Target: a net spin moment per atom of 0.29 μB (within 0.06 μB) among 8 crystals of space group Cmmm. Candidates are calculated one at a time with AM05 using VASP 6.6.1. Structures used here come from an earlier relaxation with PBEsol.

For each candidate, the density of states near the Fermi level is known from earlier calculations:

| candidate | DOS within 0.2 eV of the Fermi level (states/eV per atom) |
|---|---|
| MnFeNiPt | 1.30 |
| MnFePdPt | 0.99 |
| TaMn3Zn4 | 0.67 |
| MnFe3 | 1.07 |
| Fe3Co4Pt | 0.68 |
| FeCo | 0.96 |
| Mn2AlB2 | 0.56 |
| NbVO4 | 0.58 |

Earlier results for crystals of space group Cmmm show that those with a higher density of states near the Fermi level mostly have a larger net spin moment per atom. This trend guides the choice of candidates, and it applies only to crystals of space group Cmmm.

The first candidate is MnFe3, with a net spin moment per atom of 1.80 μB. Above target, so a lower density of states near the Fermi level is needed. Mn2AlB2, at 0.56 states/eV per atom, gives 0.14 μB. A linear estimate through the last two points gives a density of states near the Fermi level of about 0.61 states/eV per atom, so NbVO4, at 0.58 states/eV per atom, is next. It yields 0.30 μB. The value lies within the tolerance, so this crystal is the answer to the search.